## Screening crystals of space group P-6m2 by density

Among 10 crystals of space group P-6m2, which one has a density of 6.16 g/cm³, to within 0.20 g/cm³? Each candidate is calculated in turn with PBEsol, using VASP 6.6.1. We already know the mean atomic mass of all the candidates. The values are listed below.

| candidate | mean atomic mass (u) |
|---|---|
| LuScAl2O6 | 36.99 |
| Ni2AsP | 55.82 |
| Mg2Cd3Ag3 | 88.68 |
| CdGeAs4O2 | 64.59 |
| Fe4Te3Se | 85.64 |
| NaSr2AsI2 | 87.83 |
| Al2CuIr | 77.43 |
| Al2Co3Ir3 | 100.93 |
| ZrV9 | 54.97 |
| Mg14AlSb | 30.56 |

In earlier results for crystals of space group P-6m2, crystals with a higher mean atomic mass have usually had a higher density. The search makes use of this trend.

The first candidate is Fe4Te3Se, whose density comes out at 8.51 g/cm³.

This is too high, so the next candidate should have a lower mean atomic mass: CdGeAs4O2, with 64.59 u. It gives 6.25 g/cm³.

This is the crystal we were looking for, so the search stops here.